Using PET-OMAD-S in UPET, we look for the share of Be replaced by Ru that brings the Grüneisen parameter of TiBe (CsCl type) to 1.78, within 0.02. Any answer must be taken from the settings that can actually be run, which are 0, 25, 50, 75 and 100 %.

The search begins with a run at 75 %, giving 1.73. Too low, then, and with one run there is no telling which direction helps. A run at 100 % follows and yields 1.78. The result lies within the tolerance, which ends the search after two runs.